The task: among 13 crystals that contain aluminium, find one with an effective electron mass of 0.39 mₑ, within 0.01 mₑ. Each candidate is calculated in turn with PBEsol in Quantum ESPRESSO.

Earlier calculations give the minimum direct gap of each candidate. The table lists them.

```
candidate            minimum direct gap (eV)
Al7As6P (R3m)                          1.903
GaAlN2 (Pmn2_1)                        2.887
GaAl3N4 (Cm)                           3.454
Al2Ga3N5 (Imm2)                        2.545
AlAgAs2P2 (C2)                         1.150
AlGa2BN4 (P3m1)                        3.026
ZnAlGaO4 (R3m)                         1.913
Al4Cu2AsPSe4 (C222)                    0.770
Y2ScAlO6 (P-6m2)                       3.132
Al2GaIn4P7 (R3m)                       0.823
AlGa6As4P3 (R3m)                       0.928
Al2In2Sb3As (Pmm2)                     0.308
AlN (rock salt)                        5.597
```

Among crystals that contain aluminium, a larger minimum direct gap mostly goes with a larger effective electron mass. Earlier results show this. We use it to pick the next candidate.

1. The first candidate is Al2In2Sb3As. Its effective electron mass comes out at 0.04 mₑ.
2. The value is below the target. Next is GaAlN2, with a larger minimum direct gap of 2.887 eV. It gives 0.25 mₑ.
3. This falls short. A larger minimum direct gap should help, so GaAl3N4 is tried. Its minimum direct gap is 3.454 eV, its result 0.27 mₑ.
4. That is too low. So a crystal with a larger minimum direct gap comes next: AlN, whose minimum direct gap is 5.597 eV. It gives 0.39 mₑ.

This is within the tolerance. It is the crystal we were looking for.